Aim of this series: the pressure giving Sr2ZrNbO6 (P4/mmm) a volume per atom of 13.11 Å³ within 0.04 Å³, found from runs with PBEsol in VASP. We could run the calculations at 0, 3, 6 and 12 GPa, and at no other settings.

Run 1 was made at 0 GPa and gave 13.55 Å³. So far the result was too high. It is known that pressure lowers the volume per atom. On that basis 6 GPa was chosen next. It gave 13.12 Å³. The result lay within the tolerance, so the search stopped there.